# Dependence of the density of ZrHf2Ti2N5 (R3m) on the biaxial strain in the (0001) plane

At what biaxial strain in the (0001) plane does the density of ZrHf2Ti2N5 (R3m) come to 9.701 g/cm³, within 0.020 g/cm³? To find out, calculations were run with LDA in the unnamed code. Calculations are available only at the settings -1.5, -0.75, 0, +0.75 and +1.5 %.

The search begins at 0 %, where the result is 9.779 g/cm³. It is established that stretching a crystal usually lowers its density. Since the value so far is too high, the search moved to +1.5 %, where the calculation gave 9.608 g/cm³. The last two results, joined by a straight line, point to about +0.68 %. Since the nearest available setting is +0.75 %, the next run is made there. It gives 9.693 g/cm³. This meets the target of 9.701 g/cm³ within the tolerance, and the search concludes after three runs.

Each run mentioned above appears in the table below, listed in the order of its calculation.

| strain (%) | density (g/cm³) |
|---|---|
| 0 | 9.779 |
| 1.5 | 9.608 |
| 0.75 | 9.693 |